The question is at which biaxial strain in the (0001) plane the volume per atom of LiAlO2 (R-3m) reaches 7.84 Å³, within 0.02 Å³. Calculations with rigid-ion Morse in LAMMPS answer it. Only the settings -1, 0, +1 and +2 % are available for runs.

The first run is made at 0 %. It gives 7.94 Å³. The current value is too high. It is known that stretching a crystal usually gives it more volume. The next setting is chosen on that basis. The run uses −1 %. It gives 7.83 Å³. This matches the target of 7.84 Å³ closely enough. The search ends.